### Tuning the uniaxial stress of Mg4SiGeO8 (P3m1) by strain along [0001] under uniaxial stress

To find the strain along [0001] under uniaxial stress that gives Mg4SiGeO8 (P3m1) a uniaxial stress of −2.4 GPa (within 0.4 GPa), we ran a series of rigid-ion Morse calculations in LAMMPS. Only the settings -1.6, -0.8, +0.8 and +1.6 % can be used here, so any value in between has to be judged from these runs.

We start at −1.6 %. This gives −4.4 GPa. At this point the result is too low. It is known that more stretching needs more tensile stress. Following that, the next run uses −0.8 %, and the value there is −2.2 GPa. That result is close enough to the target, and the search ends. For reference, interpolating between the runs puts exactly −2.4 GPa at about −0.873 %.